# Screening sheets that contain oxygen by maximum atomic spin moment

Which of 9 sheets that contain oxygen has a maximum atomic spin moment of 1.386 μB, within 0.100 μB? The maximum atomic spin moment is calculated with PBEsol in VASP, one candidate at a time.

The mean nearest-neighbour distance of every candidate is known from earlier calculations:

```
candidate,mean nearest-neighbour distance (Å)
InFeCl2O2,2.181
VO2,1.930
CrBrO,2.127
AlFeCl2O2,2.042
VCrCl2O2,2.082
CoNiO4,1.854
GaFeCl2O2,2.072
OsReO6,1.821
V2FeO6,1.907
```

Within sheets that contain oxygen, earlier results indicate that the maximum atomic spin moment is mostly larger where the mean nearest-neighbour distance is larger. This guides which candidate comes next.

1. Candidate one is AlFeCl2O2, at 3.618 μB.
2. The value exceeds the target, which points to a smaller mean nearest-neighbour distance. OsReO6, with 1.821 Å, gives 0.551 μB.
3. By a linear estimate from the last two results, the target lies near a mean nearest-neighbour distance of 1.881 Å. The closest candidate left is V2FeO6 (1.907 Å), which yields 3.135 μB.
4. A straight line through the last two results puts the target at a mean nearest-neighbour distance of about 1.849 Å. Of the remaining candidates, CoNiO4 comes nearest, at 1.854 Å, and gives 0.762 μB.

The search ends without a match. The results so far and the rule that guided the search indicate that the wanted crystal should have a mean nearest-neighbour distance between 1.854 Å and 1.907 Å, but no untried candidate falls in that range. The closest result was that of CoNiO4, at 0.762 μB.